We seek the biaxial strain in the (11-20) plane at which the phonon-limited resistivity at 300 K of MgB2 (P6/mmm) equals 5.35 μΩ cm to within 0.06 μΩ cm. The calculations use r2SCAN as implemented in the unnamed plane-wave code. Runs are limited to -2.4, -1.6, -0.8 and 0 %, and no intermediate settings are available.

The initial calculation at 0 % yields 6.48 μΩ cm.

A value that is too high at the outermost setting leaves only one direction for the search. The next run therefore used -0.8 %, and the value obtained was 6.06 μΩ cm.

Drawing a straight line through the two most recent points gives about -2.15 % for the target. The closest setting we can use is -2.4 %, and it yields 5.31 μΩ cm.

With this, the target of 5.35 μΩ cm is met within the tolerance, and the search stops here.